Calculations with LDA in VASP 6.6.1 were run on 11 films that contain zinc, one at a time, to find one whose electron affinity reached 3.713 eV within 0.060 eV. For each candidate the band gap had been calculated before. The table gives these values.

| candidate | crystal structure | film | band gap (eV) |
|---|---|---|---|
| ZnCdSb3I(010) | Cc | 10.0 Å | 0.3 |
| ZnS(11-20) | R3m | 7.5 Å | 2.6 |
| InGaZnO4(11-20) | R3m | 6.6 Å | 1.7 |
| Zn3Hg3Cl2F10(100) | – | 10 Å, Cl at the surface | 0.4 |
| ZnSnSb2(110) | I-42d | 4.4 Å | 0.4 |
| Zn2Ge2As3P(110) | – | 8 Å, P at the surface | 0.4 |
| Li3Zn2SbO6(010) | C2/m | 4.5 Å | 2.3 |
| HgZnTe2(11-20) | R3m | 4.4 Å | 1.6 |
| ZnCdSe2(11-20) | P3m1 | 8.1 Å | 1.7 |
| Mg3ZnO4(11-20) | P3m1 | 4.8 Å | 2.3 |
| MgZnO2(010) | Cm | 8.1 Å | 2.1 |

Earlier results for films that contain zinc showed that those with a larger band gap mostly had a smaller electron affinity. This guided the choice of candidates.

1. A first calculation on Zn2Ge2As3P(110) gave an electron affinity of 4.863 eV.
2. The last result was above the target. Next was HgZnTe2(11-20), chosen for its larger band gap of 1.6 eV, and it gave 3.725 eV.

That matched the target of 3.713 eV within the tolerance, and the search among crystals stopped here.